Tuning the lattice parameter c of CoNi4Si10 (R-3m) by pressure

The question is at which pressure the lattice parameter c of CoNi4Si10 (R-3m) reaches 46.4543 Å, within 0.0400 Å. Calculations with PBEsol in VASP answer it. Runs are available only at the following settings: 0, 3, 6 and 9 GPa.

A first calculation at 3 GPa yields 46.1751 Å.

The result up to now is too low. The relevant fact is that pressure usually shortens the lattice parameters. This points toward 0 GPa. At 0 GPa the value is 46.4614 Å. This value counts as a match for the target of 46.4543 Å. The search ends here.